The search covers 12 crystals that contain magnesium, looking for one with a band gap of 2.4 eV, within 0.1 eV. Each candidate is calculated separately with LDA in CP2K 2026.2. Each candidate's mean nearest-neighbour distance has been calculated before. The values are as follows.

```json
[
  {"candidate": "MgGe2SnTe5", "structure": "P3m1", "mean nearest-neighbour distance (Å)": 2.8891},
  {"candidate": "MgPbSeS", "structure": "P-6m2", "mean nearest-neighbour distance (Å)": 2.7788},
  {"candidate": "LaMg3", "structure": "Fm-3m", "mean nearest-neighbour distance (Å)": 3.2091},
  {"candidate": "MgZn2CdO4", "structure": "Amm2", "mean nearest-neighbour distance (Å)": 1.9710},
  {"candidate": "CaMg2As2", "structure": "P-3m1", "mean nearest-neighbour distance (Å)": 2.7034},
  {"candidate": "MgZnS2", "structure": "P-4m2", "mean nearest-neighbour distance (Å)": 2.3441},
  {"candidate": "Mg3As2", "structure": "Pn-3m", "mean nearest-neighbour distance (Å)": 2.6619},
  {"candidate": "Mg4TeSeS2", "structure": "P3m1", "mean nearest-neighbour distance (Å)": 2.5036},
  {"candidate": "MgSi2GeAs4", "structure": "I-4", "mean nearest-neighbour distance (Å)": 2.4153},
  {"candidate": "MgCuPI", "structure": "Pmm2", "mean nearest-neighbour distance (Å)": 2.4065},
  {"candidate": "KMgF3", "structure": "cubic perovskite", "mean nearest-neighbour distance (Å)": 2.1318},
  {"candidate": "Mg5ZnO6", "structure": "R3", "mean nearest-neighbour distance (Å)": 1.9620}
]
```

Within crystals that contain magnesium, earlier results link a larger mean nearest-neighbour distance to a smaller band gap in most cases. That link steers the choice. First up is LaMg3, which gives 0.0 eV. Since the result is too low, the search turns to CaMg2As2, whose mean nearest-neighbour distance is smaller at 2.7034 Å. Its result is 1.3 eV. A linear estimate from the last two results points to a mean nearest-neighbour distance near 2.2755 Å. The closest remaining candidate is MgZnS2, with 2.3441 Å, and its result is 2.4 eV. This is the crystal the search was looking for, found after three runs.